Tuning the mean nearest-neighbour distance of SrCaRu2O6 (I-42m) by strain along [110] under uniaxial stress

This section determines, by SevenNet-l3i5 calculations in SevenNet, the strain along [110] under uniaxial stress that brings the mean nearest-neighbour distance of SrCaRu2O6 (I-42m) to 2.104 Å within 0.001 Å. Only the settings -2.25, -1.5, -0.75 and 0 % can be computed.

Starting at −2.25 %, the result is 2.090 Å.

The current result is too low, and stretching a crystal usually moves its atoms apart. The search therefore moves to −1.5 %. Result: 2.095 Å.

A straight line through the last two runs reaches the target at about −0.15 %. The nearest available setting is 0 %, which gives 2.104 Å.

With this result the target of 2.104 Å is reached within the tolerance, and the search stops.